### Matching the minimum direct gap to a target across crystals that contain indium

Task: among 15 crystals that contain indium, find one with a minimum direct gap of 1.18 eV ± 0.10 eV. Each candidate is calculated separately with HSE06@PBE in GPAW. The calculations use structures relaxed previously with LDA.

The table gives the known mean atomic mass of every candidate.

| candidate | structure | mean atomic mass (u) |
|---|---|---|
| GaIn3N4 | Cm | 58.78 |
| In3AsP2 | I-4m2 | 80.22 |
| AlGaIn2O6 | P-6m2 | 42.23 |
| GaInN2 | P-4m2 | 53.14 |
| In5BN6 | P31m | 55.75 |
| In2O3 | R-3c | 55.53 |
| Y2InN3 | P-3m1 | 55.78 |
| In2IBr | Cm | 109.11 |
| Al2GaInN4 | P-42m | 36.82 |
| Al2GaInS6 | R3 | 43.09 |
| Al2InN3 | P3m1 | 35.13 |
| Al2InAs3 | I-4m2 | 65.59 |
| ZnIn2S4 | spinel | 60.47 |
| In2Cd3SnO8 | Cm | 58.11 |
| Al2GaInO6 | R3 | 33.45 |

Earlier results for crystals that contain indium show that those with a higher mean atomic mass mostly have a smaller minimum direct gap. This guides the choice of candidates. Al2GaInN4 comes first and gives 3.26 eV. The result is above the target. We move to a higher mean atomic mass and take In3AsP2 (80.22 u), which gives 1.09 eV. This is the crystal that was looked for. Total: two runs.